In this section, 16 crystals of space group Immm were searched for one with a maximum zone-centre phonon frequency without LO shift of 501.08 cm⁻¹ to within 20.00 cm⁻¹. The runs were made one after another with PBEsol in VASP. The table below lists the mean nearest-neighbour distance of the candidates, taken from earlier calculations.

```
candidate  mean nearest-neighbour distance (Å)
Hf2SN2                                    2.21
Lu2YN3                                    2.35
Ta2WMo                                    2.75
Hf2AlSi2                                  2.55
K2PdO2                                    2.26
Cu2Ru                                     2.48
Ti3SnO8                                   1.96
YAl2N3                                    2.07
VPd2                                      2.66
Sn2SN2                                    2.24
HfTi2CN2                                  2.16
Hf3GeO8                                   1.97
Ge3SnO8                                   1.91
Zr2AlSi2                                  2.57
AgAu2                                     2.85
Ca2CuO3                                   2.04
```

Among crystals of space group Immm, a larger mean nearest-neighbour distance had mostly gone with a lower maximum zone-centre phonon frequency without LO shift in earlier results. The choice of candidates followed this trend. A first calculation, for Ca2CuO3, gave a maximum zone-centre phonon frequency without LO shift of 658.36 cm⁻¹. The result exceeded the target, and a candidate with a larger mean nearest-neighbour distance was chosen, Sn2SN2 at 2.24 Å. This gave 715.04 cm⁻¹. For Sn2SN2, the value moved away from the target rather than toward it. This showed that the mean nearest-neighbour distance did not decide everything, and the search was continued. Since the result was too high, the search moved to Hf2AlSi2, a crystal with a larger mean nearest-neighbour distance of 2.55 Å. Its value was 453.06 cm⁻¹. By a linear estimate through the last two results, the target lay at a mean nearest-neighbour distance of about 2.49 Å. Of those not yet calculated, Cu2Ru, at 2.48 Å, came closest. It gave 222.08 cm⁻¹. The calculation for Cu2Ru went against the rule of thumb and led away from the target. Evidently more than the mean nearest-neighbour distance mattered. The search went on. As the value was below the target, K2PdO2 was calculated next, having a smaller mean nearest-neighbour distance, 2.26 Å. It gave 522.44 cm⁻¹. This was too high, so a crystal with a larger mean nearest-neighbour distance was taken next: Lu2YN3, whose mean nearest-neighbour distance was 2.35 Å. It gave 514.98 cm⁻¹. This crystal matched the target, and the search was complete after six runs.